Calculations with r2SCAN in VASP were used to find the pressure giving NaHf2BiO6 (P4/mmm) a volume per atom of 12.3 Å³, within 0.1 Å³. No runs were possible between or beyond the listed settings, which were 0, 5, 10 and 20 GPa.

At 0 GPa, the first run gave 13.5 Å³. The result up to this point was too high, and pressure lowers the volume per atom. The search therefore went on with 10 GPa, which gave 12.8 Å³. The last two runs, joined by a straight line, met the target near 17.1 GPa. The next run used 20 GPa, as near as was available, and gave 12.3 Å³. With this the target was reached within the tolerance. The search took three runs in total.